Screening crystals of the NiAs type for a target maximum zone-centre phonon frequency without LO shift

This search looked for a crystal among 12 crystals of the NiAs type whose maximum zone-centre phonon frequency without LO shift was 585.0 cm⁻¹ to within 20.0 cm⁻¹. Each candidate was calculated separately with PBEsol in GPAW 26.7.0. Values of volume per atom for each candidate, taken from earlier calculations, were as follows.

| candidate | volume per atom (Å³) |
|---|---|
| BaS | 32.17 |
| RhB | 10.04 |
| TaN | 10.62 |
| FeAs | 13.62 |
| TiAs | 17.11 |
| TiS | 14.30 |
| FeSb | 16.73 |
| IrSn | 19.11 |
| MnBi | 21.70 |
| CuBi | 20.82 |
| NbN | 10.37 |
| MoN | 9.76 |

Candidates were picked using a trend seen in earlier results for crystals of the NiAs type, where those with a larger volume per atom mostly showed a lower maximum zone-centre phonon frequency without LO shift.

1. TiS was calculated first and gave 363.9 cm⁻¹.
2. The result was below the target, so the next candidate had a smaller volume per atom. This was RhB (10.04 Å³), which gave 579.1 cm⁻¹.

This crystal met the tolerance, and the search ended with it. In total, two runs were made.